This part asks at which biaxial strain in the (0001) plane the in-plane stress of Hf2Be2AlSb (P-6m2) comes to −1.494 GPa, with a tolerance of 0.300 GPa. To answer this, calculations were run with PET-OMAD-S in UPET. Only a fixed set of settings is available for the runs, namely -1.6, -0.8, +0.8 and +1.6 %.

The value at +0.8 %, the first setting tried, is 0.540 GPa. At this stage the value is too high. Since more stretching needs more tensile stress, the search moved to −0.8 %, and the calculation there gave −1.535 GPa. With this value inside the tolerance, the search is finished.